Which of 11 crystals of 5 elements has a formation energy of -2.7535 eV/atom, within 0.0400 eV/atom? We calculate formation energy for one candidate at a time, at the PBEsol level with VASP.

As a starting point, the table below gives the volume per atom of each candidate from earlier calculations.

```
candidate      structure  volume per atom (Å³)
TiSn3TeSe3S4         R3m                  24.6
ZnHg3Te2SeS           Cm                  28.9
AlGaIn2As2P2        Pmm2                  24.0
ZnBeGaCuS4           I-4                  17.4
Al3InSb2AsP           Cm                  26.5
CoPd4PtSiGe2          Pm                  14.2
Al5CoCuPt2Ir          Pm                  13.2
Ga2In4Sb3AsP2         P1                  28.1
CdCuAgSiS4           I-4                  20.0
SrMgZrVO6          F-43m                  12.2
Li2GeSnN2O2           Pc                  12.0
```

For crystals of 5 elements, earlier results show that a larger volume per atom mostly goes with a higher formation energy. This trend guides the choice of the next candidate. We begin with Al3InSb2AsP, obtaining -0.2163 eV/atom. A smaller volume per atom is needed, and SrMgZrVO6 (12.2 Å³) is calculated next, returning -2.7575 eV/atom. Since this agrees with the target of -2.7535 eV/atom, the search ends with this crystal.